Identifying a crystal with a prescribed elastic constant C11 among crystals with the Heusler structure that contain cobalt

The aim is to identify which of 12 crystals with the Heusler structure that contain cobalt has an elastic constant C11 of 280 GPa, to within 9 GPa. The elastic constant C11 is calculated with MACE-MPA-0 in MACE, one candidate at a time.

Previous calculations have established the formation energy of each candidate. The table below presents these values.

| candidate | formation energy (eV/atom) |
|---|---|
| Ta2CoW | -0.0655 |
| Co2NiSn | 0.0676 |
| CrBe2Co | -0.0740 |
| CoAg2Bi | 0.5002 |
| MnInCo2 | 0.0541 |
| Co2NiGe | -0.0903 |
| GaCo2Re | 0.0475 |
| CoAu2Sn | 0.2095 |
| MnGaCo2 | -0.2573 |
| CoAg2Sn | 0.3395 |
| Al2FeCo | -0.4700 |
| HfBe2Co | -0.1162 |

Earlier results for crystals with the Heusler structure that contain cobalt show that those with a higher formation energy mostly have a lower elastic constant C11. This tendency guides the choice of candidates here. The calculation for Co2NiGe, taken first, gives 230 GPa. This value is too low, so a crystal with a lower formation energy is considered next: MnGaCo2, whose formation energy is -0.2573 eV/atom. It gives 234 GPa. To raise the result, a candidate with a lower formation energy is selected, namely Al2FeCo (-0.4700 eV/atom). It yields 298 GPa. After three runs, the search ends without a match. The results so far, read together with the rule that guided the search, place the wanted crystal at a formation energy between -0.4700 eV/atom and -0.2573 eV/atom. However, none of the remaining candidates falls within this interval. The closest result was that of Al2FeCo, at 298 GPa, against a target of 280 GPa.